## Selection among crystals of three elements by minimum direct gap

A crystal with a minimum direct gap of 0.84 eV within 0.08 eV is sought among 11 crystals of three elements. The calculations, performed one candidate at a time, employ r2SCAN+D4 in VASP. All calculations were performed on structures previously relaxed at the r2SCAN level. The table below lists the previously known mean atomic mass of each candidate.

```
candidate           mean atomic mass (u)
Al5GaN6 (P31m)                        24
CsAuCl3 (I4/mmm)                      87
AlGa3Sb4 (Amm2)                       90
AlGa3P4 (Amm2)                        45
Bi2TeO6 (Cmce)                        71
Ga3SbAs2 (Cm)                         80
ZnCdO2 (I4_1/amd)                     52
BaCeO3 (Pnma)                         65
CuInS2 (I-42d)                        61
MgSb2O6 (P4_2/mnm)                    40
Zn5Te3Se2 (Cm)                        87
```

Within crystals of three elements, a higher mean atomic mass has mostly been found together with a smaller minimum direct gap in previous results, and this observation informs which candidate is examined next.

The first candidate is BaCeO3, with a calculated minimum direct gap of 2.46 eV.

With the result too high, AlGa3Sb4 is selected for its higher mean atomic mass (90 u). Its calculated value is 0.55 eV.

The result being too low, the search proceeds to CsAuCl3, whose mean atomic mass of 87 u is lower. It returns 0.80 eV.

Accordingly, this is the crystal in question, and the search ends here.